### Adjusting biaxial strain in the (100) plane in TaNbN2 (Pmm2) until the density matches the target

Target for TaNbN2 (Pmm2): a density of 11.33 g/cm³, within 0.04 g/cm³. I change the biaxial strain in the (100) plane and calculate each setting with PET-MAD-S 1.6 in UPET. For this, I am restricted to runs at -1.2, 0, +1.2 and +2.4 %.

I started at 0 % and got 11.56 g/cm³. So far the result is too high. I know that stretching a crystal usually lowers its density, so the next setting to try was +2.4 %. It gave 11.10 g/cm³. The last two runs, joined by a straight line, point to about +1.2 %. The closest I can take is +1.2 %, which gives 11.33 g/cm³. That matches 11.33 g/cm³ within tolerance. Done.